Which of these 10 crystals of three elements reaches a minimum direct gap of 3.55 eV, to within 0.20 eV? To find out, we run LDA calculations in VASP, one crystal after another.

Here is the volume per atom for each candidate, as found in earlier calculations.

```
candidate	structure	volume per atom (Å³)
BaSrO2	R-3m	18.41
BAsO4	I-4	11.17
Ti3SnO8	P3m1	24.88
Cs2ZnS2	Ibam	29.57
CdPbSe2	P3m1	31.74
Zr3TiSe8	Pmm2	22.14
SiSe2O6	P2_1/c	12.39
Cd3SeS2	I-4m2	25.14
Li3ICl2	I4/mmm	19.02
CuSbBr4	P2/m	26.23
```

The search draws on a trend seen in earlier results for crystals of three elements: a larger volume per atom mostly comes with a smaller minimum direct gap. Our first calculation is for CdPbSe2, with a result of 1.50 eV. Since we fell short, the next choice is Ti3SnO8, with a smaller volume per atom of 24.88 Å³. Its result is 3.57 eV. This is the crystal we were looking for, and the search ends here.